The task is to bring the uniaxial stress of CdTe (zinc blende) to 0.535 GPa, within 0.050 GPa, by changing the strain along [110] under uniaxial stress. Each run is a MACE-MPA-0 calculation in MACE 0.3.16. The available settings are -1.6, -0.8, +0.8 and +1.6 %. Runs at any other setting are not possible.

The first run, at -1.6 %, gives -0.546 GPa. From physics we know that more stretching needs more tensile stress. The current value is too low, so we move to -0.8 %. The result is -0.267 GPa. A straight line through the last two runs reaches the target at about +1.50 %. The nearest available setting is +1.6 %. It gives 0.512 GPa. This is close enough to 0.535 GPa. The search ends after three runs.